### Tuning the density of ZnSiAs2 (I-42d) by biaxial strain in the (110) plane

Target: a density of 4.956 g/cm³ (within 0.010 g/cm³) for ZnSiAs2 (I-42d). The biaxial strain in the (110) plane is varied and each setting is calculated with PBEsol in GPAW 26.7.0. Calculations are available only at -3.6, -2.4, -1.2 and 0 %.

The search begins at -2.4 % with a result of 4.882 g/cm³. The current result is too low, and stretching a crystal usually lowers its density. The search therefore moves to -3.6 %. This gives 4.958 g/cm³.

This satisfies the tolerance. No more settings are tried. The runs, interpolated, place exactly 4.956 g/cm³ near -3.57 %.